Finding the strain along [100] under uniaxial stress that gives GaS (Pnnm) the minimum direct gap we want

Our goal here is a minimum direct gap of 3.03 eV for GaS (Pnnm), within 0.01 eV. We vary the strain along [100] under uniaxial stress and calculate each setting with RS-DDH in VASP. The structures we start from come out of an earlier relaxation with r2SCAN, not with the method used here. We can only run calculations at -1, 0, +1 and +2 %, so those are the settings we have to work with.

The first run, at 0 %, gives 3.10 eV. That lands above the target. To see which way to go, we run a second time at +2 % and get 2.96 eV. If we draw a straight line through the last two points, it reaches the target near +1.0 %. We run the closest available setting, +1 %, and get 3.04 eV. We now hit 3.03 eV within the tolerance, which finishes the search after three runs.